**Searching over the thickness of a film with (10-10) faces for a wanted electron affinity in ScInS3 (P6_3/mmc)**

At which thickness of a film with (10-10) faces does the electron affinity of ScInS3 (P6_3/mmc) reach 5.09 eV, within 0.04 eV? Calculations with rev-vdW-DF2 in CP2K should answer this. The crystal structures were relaxed beforehand with PBE. Keep in mind that runs are restricted to 3.6, 7.2, 10.8 and 14.4 Å.

A first run at 7.2 Å comes out at 5.34 eV. That is too high. One run alone does not tell which way to go, so the next is at 14.4 Å. It gives 4.95 eV. Now the target is bracketed by 7.2 Å and 14.4 Å. A run at 10.8 Å gives 5.08 eV. Good enough. The search is finished.